Search among 13 crystals of space group Im-3m for a formation energy of -0.14 eV/atom, within 0.02 eV/atom. Each candidate is calculated separately with PBEsol, using the unnamed code.

The candidates, with their known mean atomic mass:

| candidate | mean atomic mass (u) |
|---|---|
| Hf3VCo4 | 102.77 |
| Ta3In5 | 139.62 |
| Fe4Co3Ni | 57.36 |
| GaNi4Ge3 | 65.30 |
| AlNi4Ge3 | 59.96 |
| Mn3AlIr4 | 120.08 |
| Ta3Mo5 | 127.82 |
| Al3Ni4Ge | 48.54 |
| Ti3Mo5 | 77.92 |
| Sc4Al3Ru | 45.23 |
| Mn3AlNi4 | 53.32 |
| La3LuAl4O12 | 44.58 |
| InNi4Ge3 | 70.94 |

Among crystals of space group Im-3m, a higher mean atomic mass has mostly gone with a higher formation energy in earlier results. The search uses this as a guide. The search begins with Sc4Al3Ru, which gives -0.50 eV/atom. To raise the result, Fe4Co3Ni is taken next, with a higher mean atomic mass of 57.36 u. It gives 0.01 eV/atom. A straight line through the last two results puts the target at a mean atomic mass of about 53.79 u. Of the remaining candidates, Mn3AlNi4 comes nearest (53.32 u). It gives -0.13 eV/atom. This is the crystal that was looked for. The search took three runs.